One at a time, 10 crystals of space group Amm2 are calculated with GFN1-xTB in tblite until one reaches a minimum optical phonon frequency of 50.07 cm⁻¹, within 3.00 cm⁻¹.

Earlier calculations give the bulk modulus of each candidate:

| candidate | bulk modulus (GPa) |
|---|---|
| HfSi3C4 | 167.3 |
| TiSi3C4 | 183.0 |
| Ga4SbAsP2 | 62.5 |
| GaIn3AsN3 | 72.9 |
| B4BiP3 | 139.2 |
| ZrSi3C4 | 173.3 |
| AlGa3SbP3 | 67.4 |
| TaSi3Ge4 | 77.2 |
| Si3PbC4 | 176.5 |
| SiGe7 | 66.1 |

Earlier results for crystals of space group Amm2 show that a higher bulk modulus mostly goes with a higher minimum optical phonon frequency. This guides the choice.

Candidate one is TiSi3C4, at 161.78 cm⁻¹. This is too high, so the next candidate has a lower bulk modulus: SiGe7, at 66.1 GPa. It gives 48.39 cm⁻¹. This is the crystal the search was looking for.